### A search among crystals of three elements for a wanted value of minimum direct gap

Which of the 13 crystals of three elements has a minimum direct gap within 0.100 eV of 3.599 eV? I calculated the candidates in turn with HSE06, using VASP. Structural relaxation was carried out separately, with PBEsol, prior to these calculations.

Each candidate's mean atomic mass, which was available beforehand, is given below.

| candidate | structure | mean atomic mass (u) |
|---|---|---|
| ScNiP | half-Heusler | 44.9 |
| ZnBeS2 | P3m1 | 34.6 |
| BaLiAs | P-6m2 | 73.1 |
| MgSiN2 | R3m | 20.1 |
| Cd2TeSe | P3m1 | 107.8 |
| In3SbP2 | Imm2 | 88.0 |
| LiAgTe | half-Heusler | 80.8 |
| IrAsSe | P2_13 | 115.4 |
| AlAsO4 | P-42_1m | 27.7 |
| Lu2Zr2O7 | Fd-3m | 58.6 |
| WMoO6 | P4mm | 47.0 |
| Ca2AuAs | Heusler | 88.0 |
| Al4InP5 | R3m | 37.8 |

Earlier results for crystals of three elements show that those with a higher mean atomic mass mostly have a smaller minimum direct gap, and this is used to guide the choice of candidates.

Starting with WMoO6, the result is 1.134 eV. Too low, so AlAsO4 was next, as its mean atomic mass of 27.7 u is lower. The result was 3.612 eV. This crystal is accordingly the one that was being looked for, and no further candidates need to be examined.